Target: an elastic constant C44 of 49.7 GPa, within 5.0 GPa, for one of 13 crystals that contain nitrogen. Calculations are done one at a time with MACE-MPA-0+D3(BJ) in MACE. Each candidate already has a calculated formation energy. These are:

```
candidate	formation energy (eV/atom)
ScAlIn2N4 (P-42m)	-0.79
Zr5SiN8 (R-3m)	-1.38
Hf3Si3N8 (P-6)	-1.31
Y2Sc2InN5 (I4mm)	-1.50
LuAl2CNO (R-3m)	-1.77
AlGaPN (P3m1)	-0.49
AlN (wurtzite)	-1.55
Y2Sc4InN7 (I4mm)	-1.67
NbN (I4_1md)	-1.11
Ga2BiN3 (P3m1)	-0.14
Li7Cu2N3 (R-3m)	-0.42
Cd2SiGeN4 (I-4)	-0.41
MgGeN2 (P3m1)	-0.55
```

For crystals that contain nitrogen, earlier results link a higher formation energy with a lower elastic constant C44 in most cases. Candidates are picked with this in mind. The first calculation, for Li7Cu2N3, gives 20.2 GPa. The result lies below the target. The next candidate therefore has a lower formation energy: ScAlIn2N4, at -0.79 eV/atom, which gives 69.9 GPa. The last two results, joined by a straight line, point to a formation energy of about -0.64 eV/atom. Taking MgGeN2, at -0.55 eV/atom, gives 52.0 GPa. This is the crystal that was looked for, so the search stops here.